At which pressure does the volume per atom of CuPd (CsCl type) come to 12.745 Å³, within a tolerance of 0.050 Å³? Calculations with PBEsol, carried out in GPAW 26.7.0, are used to answer this. Runs were possible at 0, 5, 10 and 20 GPa only, and the discussion below is confined to these settings.

As a starting point, the calculation at 0 GPa gives 13.071 Å³. At 10 GPa, the calculation gives 12.458 Å³. This setting was selected because the preceding value was too high and because pressure lowers the volume per atom. A straight line through the last two results reaches the target at about 5.3 GPa. The nearest available setting is 5 GPa, which gives 12.742 Å³. This lies within the tolerance, and the search therefore ends after three runs.

For reference, the following table lists every run in the sequence in which it was performed.

| pressure (GPa) | volume per atom (Å³) |
|---|---|
| 0 | 13.071 |
| 10 | 12.458 |
| 5 | 12.742 |